### Finding the strain along [111] under uniaxial stress that gives GaP (zinc blende) the wanted mean nearest-neighbour distance

Here's a search for the strain along [111] under uniaxial stress at which GaP (zinc blende) has a mean nearest-neighbour distance of 2.3706 Å (tolerance 0.0020 Å). All runs are PBE, done in VASP. We can only run at -2, -1, 0, +1 and +2 %, which means the closest match among those is the best we can report.

I started at 0 % and got 2.3832 Å. The value so far is too high. Since stretching a crystal usually moves its atoms apart, the next setting to try is -2 %, which gave 2.3564 Å.

Going by a straight line through the previous two points, the target should be near -0.9 %. At -1 %, the nearest setting on offer, the result is 2.3694 Å. -1 % does it, with 2.3694 Å. The target of 2.3706 Å was reached in three runs.